Calculations with GLLB-SC in GPAW 26.7.0 are used to determine the pressure at which K2AgSbBr6 (Fm-3m) attains a band gap of 1.20 eV, to within 0.02 eV. Before these calculations were made, the structures had been relaxed with a different method, r2SCAN. It should be kept in mind that the available settings are restricted to 0, 1, 2, 3 and 4 GPa, and no calculation can be performed between or beyond them.

The search opens with a run at 0 GPa, which gives 1.56 eV.

The search began at an end of the available settings, where the result proved too high. With every remaining option on the opposite side, the natural next step was 2 GPa, and it produced 1.31 eV.

A linear estimate from the last two results places the target at about 2.9 GPa, so the next run is made at 3 GPa, the closest setting available, and gives 1.21 eV.

The result falls within the tolerance of the target, and the search is complete after three runs.